**Searching crystals of space group P6_222 for a given density**

Among 8 crystals of space group P6_222, I looked for one with a density of 10.070 g/cm³, give or take 0.300 g/cm³. Each candidate was calculated separately with SevenNet-l3i5 in SevenNet.

The mean atomic mass is already known for every candidate:

| candidate | mean atomic mass (u) |
|---|---|
| TiO2 | 27 |
| CO2 | 15 |
| CrPb2 | 155 |
| WSi2 | 80 |
| CrSi2 | 36 |
| Mg2Co | 36 |
| TaSi2 | 79 |
| MoSi2 | 51 |

For crystals of space group P6_222, earlier results suggest that those with a higher mean atomic mass mostly have a higher density too. That helps narrow down which candidate to try.

MoSi2 comes first, at 6.208 g/cm³. That's below the target. Next is WSi2, whose mean atomic mass is higher at 80 u, and it gives 9.725 g/cm³. The value falls short, so the search moves to a higher mean atomic mass. CrPb2, with 155 u, comes out at 9.943 g/cm³. It's within the tolerance, so this is the one. Total: three runs.